Exercise: find the biaxial strain in the (010) plane for which the volume per atom of CdHgTeSe (Pmm2) equals 31.8 Å³ to within 0.1 Å³. We use r2SCAN, as implemented in VASP. The allowed settings are -4.5, -3, -1.5 and 0 %, and no others.

At 0 %, the calculation gives 32.3 Å³.

Physics helps here: stretching a crystal usually gives it more volume. The current value is too high. So we move to -3 %. Its result is 31.3 Å³.

A linear estimate from the last two runs gives about -1.5 %. The nearest setting we can use is -1.5 %. There the value is 31.8 Å³.

The result agrees with the target 31.8 Å³ within the tolerance. We stop after three runs.